This search covers 9 films with (001) faces. The target is a net spin moment per atom of 2.20 μB, within 0.04 μB. LDA (VWN) calculations in FLEUR MaX-R8.1 are run for one candidate at a time. Structural relaxation was done separately, using PBE. Earlier calculations give the density of states near the Fermi level for every candidate. The following table lists them.

```
candidate,crystal structure,film,DOS within 0.2 eV of the Fermi level (states/eV per atom)
Fe3Co2(001),–,"9 Å, Co at the surface",1.54
Fe3Cu2(001),–,"9 Å, Cu at the surface",0.96
MnFe2CoNi2(001),P2/m,6.1 Å,0.90
MnFeO2(001),I4_1/amd,8.9 Å,0.68
GdScSb2(001),–,"12 Å, Gd at the surface",0.21
MnCu5(001),P2/m,19.0 Å,0.47
Fe2CoRh(001),Cmcm,8.3 Å,0.84
Fe(001),–,"9 Å, Fe at the surface",0.98
Fe4Co(001),I4/mmm,21.4 Å,0.95
```

The choice of candidates follows a trend seen in earlier results for films with (001) faces. In these, a higher density of states near the Fermi level usually comes with a larger net spin moment per atom.

1. The search begins with Fe3Cu2(001), which gives a net spin moment per atom of 1.49 μB.
2. Too low, so we move to a higher density of states near the Fermi level. The candidate is Fe3Co2(001), at 1.54 states/eV per atom. The calculation yields 2.19 μB.

This matches the target of 2.20 μB within the tolerance. It is the crystal that was sought.